At which shear strain between [110] and [001] does the mean nearest-neighbour distance of ZrNbO4 (P4/mmm) reach 2.184 Å, within 0.001 Å? MACE-MPA-0 calculations in MACE are used to find out. Runs are restricted to 0, +1.12, +2.25 and +3.38 %, with no intermediate settings possible.

We start at +3.38 % and obtain 2.178 Å. Since the first run, at the extreme setting, came out too low, the search can only move in one direction. +2.25 % comes next and gives 2.184 Å. The tolerance is met, and the search concludes.